# A search among crystals that contain sulfur for a prescribed density

We search 13 crystals that contain sulfur for one with a density of 5.257 g/cm³ within 0.200 g/cm³, calculating density with PBE in the unnamed plane-wave code for one candidate at a time. Prior values of mean atomic mass for every candidate are given in the table below.

```
candidate         mean atomic mass (u)
InSbSeS2 (P3m1)                   75.9
MgCd2S3 (I-4m2)                   57.6
GaBi2Sb3S (R-3m)                 126.4
Cd5S (P-3m1)                      99.0
Mg4SiS2 (I4/mmm)                  27.1
NaS6 (Fm-3m)                      30.8
Si2Bi2S (P-3m1)                  101.2
VMo3S8 (R-3m)                     49.6
MgZn2S3 (P31m)                    41.9
Cd2S (Cmmm)                       85.6
BeCd2S3 (Imm2)                    55.0
AuS2 (Pnnm)                       87.0
PbS (I4/mmm)                     119.6
```

Candidates are ordered using a trend found earlier for crystals that contain sulfur, in which a higher mean atomic mass mostly goes with a higher density.

The first calculation, for VMo3S8, yields 3.744 g/cm³.

The last value lies below the target. Moving to a higher mean atomic mass, InSbSeS2 (75.9 u) is calculated, and 4.765 g/cm³ is obtained.

A linear estimate in mean atomic mass gives about 88.6 u. The best match left is AuS2 (87.0 u), with 6.108 g/cm³.

Linear estimate: mean atomic mass of about 80.0 u. Among the remaining candidates, Cd2S (85.6 u) is nearest and yields 5.169 g/cm³.

The crystal therefore matches the target of 5.257 g/cm³ within tolerance, after four runs.